Finding the strain along [100] under uniaxial stress that gives Ta2Nb2CN3 (Cm) a target mean nearest-neighbour distance

For Ta2Nb2CN3 (Cm), we look for the strain along [100] under uniaxial stress giving a mean nearest-neighbour distance of 2.1792 Å, accepting results within 0.0006 Å. The calculations use PBE in VASP. No intermediate settings are available, as runs are limited to -1.5, 0, +1.5 and +3 %.

A first calculation at 0 % returns 2.1712 Å.

Because stretching a crystal usually moves its atoms apart and the current value is too low, the workflow selects +3 % as the next setting. It returns 2.1789 Å. The result is close enough to 2.1792 Å, and the search stops here after two runs.